We look for the biaxial strain in the (110) plane that brings the in-plane stress of Sr2VO4 (I4/mmm) to 1.9 GPa, with a tolerance of 0.4 GPa, using PBEsol calculations in Quantum ESPRESSO. The set of available settings is limited to -1.5, -0.75, +0.75 and +1.5 %.

The first calculation is made at -0.75 % and gives -2.2 GPa. The value so far is too low. Since more stretching needs more tensile stress, the next setting should be +0.75 %, which gives 2.1 GPa. That is within the tolerance, so the search finishes after two runs. By interpolation between the runs, the setting for exactly 1.9 GPa is about +0.680 %.